**A search over films that contain gallium for a given ionisation energy**

Which of the 11 films that contain gallium reaches an ionisation energy of 5.41 eV, within 0.02 eV? The candidates are calculated in turn with r2SCAN, using GPAW. For each candidate, the band gap has already been calculated. These values are collected in the following table.

| candidate | crystal structure | film | band gap (eV) |
|---|---|---|---|
| AlGa4Sb5(100) | Imm2 | 6.6 Å | 0.29 |
| AlGa2As3(100) | Imm2 | 8.0 Å | 1.40 |
| AlGaSbAs(11-20) | R3m | 8.3 Å | 1.15 |
| Ga2InSbAs2(100) | Imm2 | 4.2 Å | 1.58 |
| AlGa2Sb3(100) | I-4m2 | 8.8 Å | 0.92 |
| GaCuS2(110) | I-42d | 9.4 Å | 1.70 |
| Ga2SbAs(11-20) | P3m1 | 8.3 Å | 1.35 |
| GaIn2Sb3(010) | Imm2 | 6.8 Å | 0.23 |
| Al2GaSb2As(010) | Imm2 | 19.1 Å | 0.79 |
| Ga2InAs3(010) | Cmc2_1 | 10.6 Å | 1.20 |
| AlGaInAs3(010) | Imm2 | 4.1 Å | 1.72 |

Among films that contain gallium, a larger band gap has mostly been found together with a higher ionisation energy in earlier results. The search makes use of this.

The first candidate is AlGa4Sb5(100), and its ionisation energy comes out as 4.90 eV. Since the value lies below the target, Ga2SbAs(11-20) follows, with its larger band gap of 1.35 eV. It yields 5.18 eV. The value is below the target, which points to a larger band gap. Accordingly, AlGaInAs3(010) (band gap 1.72 eV) is calculated and gives 5.46 eV. According to a straight line through the last two points, the target lies at a band gap of about 1.65 eV. The remaining candidate closest to this is GaCuS2(110) (1.70 eV), giving 5.53 eV. The result for GaCuS2(110) moved away from the target, against the rule of thumb, so the band gap is not all that counts. The search continues. Since the value lies above the target, AlGa2As3(100) follows, with its smaller band gap of 1.40 eV. It yields 5.40 eV. Since this is within the tolerance, this crystal is the one that was looked for.